# Minimum direct gap screening across crystals that contain nitrogen

Which of these 10 crystals that contain nitrogen reaches a minimum direct gap of 1.4 eV, to within 0.1 eV? Candidates were calculated one by one, PBEsol in FLEUR.

Known beforehand for each candidate is its mean atomic mass:

```
candidate         mean atomic mass (u)
ScAlN2 (P-4m2)                      25
Al2InP2N (I-4m2)                    41
YAl2InN4 (P-42m)                    39
Sn3N4 (Fd-3m)                       59
Al2GaInN4 (P2/m)                    37
YInN2 (P-4m2)                       58
ScGaN2 (P-4m2)                      36
InAlN2 (P-4m2)                      42
Sc4InN5 (R-3m)                      36
ScAlN2 (P-6m2)                      25
```

For crystals that contain nitrogen, previous results show a trend: higher mean atomic mass, mostly smaller minimum direct gap. The choice of candidates follows it. The first run, for ScAlN2 (P-6m2), gives 1.8 eV. Above target, so the next candidate has a higher mean atomic mass: Sc4InN5 at 36 u. It gives 1.3 eV. This crystal meets the target within the tolerance. Total: two runs.